We want the strain along [001] under uniaxial stress at which ZrHf5CN5 (Cm) has a density of 12.48 g/cm³, within 0.01 g/cm³. To find it, runs are made with PET-OMat-S in UPET. Only the settings -2.4, -1.6, -0.8 and 0 % are available for calculation.

We begin at 0 %, which gives 12.39 g/cm³. The value so far is too low. Since stretching a crystal usually lowers its density, the next setting to try is −0.8 %, which gives 12.44 g/cm³. A linear estimate from the last two runs puts the target at roughly −1.44 %. We therefore run at −1.6 %, the closest available setting, and obtain 12.48 g/cm³. The result falls within the tolerance, so no further runs are needed. In all, three runs were made.